Locating a crystal of required density of states at the Fermi level among crystals of space group P-6m2 that contain copper

Problem: from 8 crystals of space group P-6m2 that contain copper, find a crystal with a density of states at the Fermi level of 0.96 states/eV per atom (tolerance 0.02 states/eV per atom). The density of states at the Fermi level is computed with PBE in Quantum ESPRESSO 7.5 for one candidate at a time.

Known mean atomic masses of the candidates:

| candidate | mean atomic mass (u) |
|---|---|
| V3Cu3Sn2 | 72.61 |
| AlInFe2Cu2 | 63.43 |
| Cu2BiBr | 103.99 |
| Mn3Cu3Sn2 | 74.11 |
| Fe3Cu3Sn2 | 74.45 |
| AlInCu2Pt2 | 109.84 |
| GaInCu2Pd2 | 87.41 |
| GaInNi2Cu2 | 71.50 |

For crystals of space group P-6m2 that contain copper, earlier results suggest that a higher mean atomic mass usually comes with a lower density of states at the Fermi level, so the choice follows that trend.

The first candidate is V3Cu3Sn2. Its density of states at the Fermi level comes out as 0.79 states/eV per atom. The last value is too low. Choosing a lower mean atomic mass leads to AlInFe2Cu2, with a mean atomic mass of 63.43 u, which gives 0.97 states/eV per atom. This crystal is the one sought, and the search ends.